We look for the strain along [0001] under uniaxial stress at which ScSb3Te2Se4 (R3m) has a density of 5.940 g/cm³, within 0.007 g/cm³, and run PBE+D3(BJ) calculations in VASP to find it. For this question, the data set offers runs at -2, -1, 0, +1 and +2 % and nowhere else.

Starting at 0 %, the calculation gives 6.010 g/cm³.

So far the result is too high. Because stretching a crystal usually lowers its density, the next run uses +1 % and obtains 5.977 g/cm³.

A linear estimate from the last two runs puts the target near +2.1 %. We run at +2 %, the closest setting available, and obtain 5.939 g/cm³.

The result is close enough to the target, and no further run is needed.